Question: which of 9 crystals that contain selenium has a minimum direct gap of 0.283 eV, within 0.040 eV? The minimum direct gap is calculated with PBEsol in PySCF, one candidate at a time. Structures come from an earlier relaxation with r2SCAN. Known mean atomic mass of the candidates:

| candidate | structure | mean atomic mass (u) |
|---|---|---|
| TlAgSe | Pnma | 130.4 |
| PbSe | rock salt | 143.1 |
| Pb6SeS5 | P2/m | 123.5 |
| Ge2Sn2Te3Se | Cm | 105.6 |
| SnPb5TeSe5 | P3m1 | 139.8 |
| Cd2SeS | P6_3mc | 84.0 |
| Ge5SnTeSe5 | P3m1 | 83.7 |
| Rb2Se | antifluorite | 83.3 |
| Zn2SeS | P3m1 | 60.4 |

Earlier results for crystals that contain selenium show that a higher mean atomic mass mostly goes with a smaller minimum direct gap, which guides the choice. The first candidate, Ge5SnTeSe5, gives 0.464 eV. The result is too high. Next comes Cd2SeS, whose mean atomic mass is higher (84.0 u). It gives 0.544 eV. Cd2SeS breaks the rule of thumb and moves away from the target. Since mean atomic mass is not all that counts, the search goes on. To come down, the next choice is Pb6SeS5, whose mean atomic mass of 123.5 u is higher. It gives 0.260 eV. This crystal is the one the search was looking for.